Runs with PBE in the unnamed code determine the uniaxial strain along z at which CdF2 (fluorite) has a shortest interatomic distance of 2.370 Å, within 0.001 Å. Runs are possible at -1, -0.5, 0 and +0.5 % only.

At 0 %, the first calculation gives 2.374 Å. The current value is too high. It is known that stretching a crystal usually moves its atoms apart. This points the search to -1 %, and the run there gives 2.366 Å. A straight line through the last two runs reaches the target at about -0.50 %. The nearest available setting is -0.5 %, and it gives 2.370 Å. With this result inside the tolerance, the search concludes after three runs.